### Crystals that contain selenium: selection by shear modulus

For 9 crystals that contain selenium, the question is which one reaches a shear modulus of 17.48 GPa within 0.50 GPa. One candidate after another is calculated with Stillinger-Weber, using LAMMPS. For each candidate, the volume per atom is known from earlier calculations and is given here.

```
candidate	structure	volume per atom (Å³)
Cd2HgSe2S	Imm2	26.82
Cd3SeS2	I-4m2	25.76
Zn2HgTe2Se	Imm2	28.14
Zn3Te2Se	C222	26.46
Zn3Cd3Te4SeS	Pm	28.42
Zn3Cd3Se5S	P3m1	24.66
Cd8TeSe4S3	R3m	27.32
Cd2Hg3Te4Se	Cm	32.55
ZnCd3Te2SeS	Pmm2	28.55
```

Guided by earlier results for crystals that contain selenium, in which a larger volume per atom mostly came with a lower shear modulus, the search picks its candidates accordingly. Calculation begins with Cd3SeS2, which gives 37.69 GPa. The value is above the target. Moving to a larger volume per atom, the search turns to Cd2Hg3Te4Se (32.55 Å³), which gives 17.55 GPa. With this value inside the tolerance, the search is complete after two runs.